Searching crystals of space group C222 for a target mean nearest-neighbour distance

Our task is to find, among 16 crystals of space group C222, a crystal with a mean nearest-neighbour distance of 2.542 Å, within 0.030 Å. Each candidate gets its own PBE calculation in VASP 6.6.1.

For each candidate, the mean atomic mass is already known. Here it is:

| candidate | mean atomic mass (u) |
|---|---|
| Si2GeS6 | 36 |
| GaAlAs2 | 62 |
| Zr2HfTiSe8 | 87 |
| YSc4Ga2InN8 | 40 |
| Sc4GeSnTe8 | 99 |
| V2Cl | 46 |
| WGe2O6 | 47 |
| V2H | 34 |
| ZrTaNb2Si8 | 57 |
| TiTaSiC3 | 49 |
| Zr2WMoSi8 | 57 |
| Zr3TiO8 | 37 |
| Ta2WSi6 | 79 |
| HfTi2NbO8 | 41 |
| Ga2In4As4PN | 79 |
| Si2GeO6 | 25 |

If we look at earlier results for crystals of space group C222, a higher mean atomic mass mostly comes with a larger mean nearest-neighbour distance. We choose the next candidate with that in mind. First up is Si2GeO6. It comes out at 1.637 Å. Too low. We move to a higher mean atomic mass and take Ta2WSi6, whose mean atomic mass is 79 u. It gives 2.563 Å. This crystal fits 2.542 Å, and the search ends here after two runs.